This entry documents a search among 8 crystals of space group P6/mmm for a maximum zone-centre phonon frequency without LO shift of 1142.18 cm⁻¹ (tolerance 10.00 cm⁻¹), evaluating candidates individually with PET-OMat-S in UPET. Each candidate's volume per atom has already been calculated. The values are given in the table below.

| candidate | volume per atom (Å³) |
|---|---|
| BaTaIr6Si4 | 16.601 |
| YRu3Sn2 | 19.665 |
| CaHfPt10 | 18.077 |
| LaYRu6Sn4 | 19.996 |
| ThCu2 | 19.373 |
| TbYGa4 | 21.165 |
| ThV2H2 | 12.994 |
| ZnCo | 14.525 |

The choice of candidate is guided by earlier results for crystals of space group P6/mmm: where the volume per atom is larger, the maximum zone-centre phonon frequency without LO shift is mostly lower.

The first calculation, for YRu3Sn2, yields 268.07 cm⁻¹. This result is too low. A crystal with a smaller volume per atom is therefore next. This is ThV2H2, with a volume per atom of 12.994 Å³. It gives 1137.11 cm⁻¹. The search therefore ends with this crystal, having required two runs in total.